Among 12 crystals that contain zinc, one is to be found whose mean nearest-neighbour distance equals 2.734 Å within a tolerance of 0.020 Å. The candidates are calculated one after another, with r2SCAN in VASP. Below, each candidate is listed together with its known mean atomic mass.

| candidate | structure | mean atomic mass (u) |
|---|---|---|
| MgZnCd2O4 | R3m | 47.3 |
| Zn2PbS3 | P-3m1 | 72.4 |
| ZnCuSn2O6 | R3 | 46.2 |
| ZnCdC2N4 | P-3m1 | 32.2 |
| Mg3Zn3Cd2S8 | Cmm2 | 46.9 |
| MgZnCd2Te4 | Pm | 103.1 |
| ZnPbS2 | I4/mcm | 84.2 |
| MgZnO2 | P-6m2 | 30.4 |
| ZnSn2O3 | P-3m1 | 58.5 |
| MgZnCdTeSe2 | Cmc2_1 | 81.3 |
| ZnBi2O6 | P4_2/mnm | 64.4 |
| MgZn3Cd4Te5Se3 | Pm | 96.6 |

The selection is guided by earlier results for crystals that contain zinc, in which a higher mean atomic mass mostly accompanies a larger mean nearest-neighbour distance.

1. The first candidate is MgZnCdTeSe2, and its mean nearest-neighbour distance is found to be 2.559 Å.
2. This is too low, so a crystal with a higher mean atomic mass is taken next: MgZn3Cd4Te5Se3, whose mean atomic mass is 96.6 u. It gives 2.610 Å.
3. As the result is too low, MgZnCd2Te4 is taken next, its mean atomic mass of 103.1 u being higher. The calculation gives 2.736 Å.

This meets the target: MgZnCd2Te4 gives 2.736 Å.